We look for the pressure that brings the lattice parameter a of ZrGeO4 (P-4m2) to 3.4538 Å, within 0.0020 Å, using MACE-MPA-0 calculations in MACE. Runs are possible only at the following settings: 0, 3, 6 and 12 GPa.

Starting at 0 GPa, the result is 3.4674 Å.
The result so far is too high. As pressure usually shortens the lattice parameters, the search moves to 3 GPa, which yields 3.4541 Å.
This matches the target of 3.4538 Å within the tolerance, so the search ends after two runs.